### A screen of crystals of space group P312 that contain oxygen by bulk modulus

Using PBEsol in VASP 6.6.1, we calculate the bulk modulus of 11 crystals of space group P312 that contain oxygen one by one until one reaches 90.7 GPa, within 2.0 GPa. The following table collects the mean nearest-neighbour distance of the candidates from earlier calculations.

| candidate | mean nearest-neighbour distance (Å) |
|---|---|
| GaBiSeO6 | 1.9004 |
| SrMnSO6 | 1.7871 |
| SrMnWO6 | 1.9660 |
| SrPtTeO6 | 2.0283 |
| BaTaSbO6 | 2.0793 |
| GaBiTeO6 | 1.9975 |
| CaBiAsO6 | 1.9509 |
| BaBiAsO6 | 1.9871 |
| GaBiSO6 | 1.7934 |
| CdMoSiO6 | 1.8627 |
| PbSbAsO6 | 1.9570 |

To choose among the candidates, we use what earlier results for crystals of space group P312 that contain oxygen show: a larger mean nearest-neighbour distance mostly comes with a lower bulk modulus.

First calculated is PbSbAsO6, and the result is 112.2 GPa. Because this is too high, we try SrPtTeO6, which has a larger mean nearest-neighbour distance (2.0283 Å), and obtain 105.1 GPa. Since the result lies above the target, we turn to a crystal with a larger mean nearest-neighbour distance. This is BaTaSbO6, at 2.0793 Å, and it gives 91.8 GPa. With this result the search is complete, and this is the crystal that was looked for.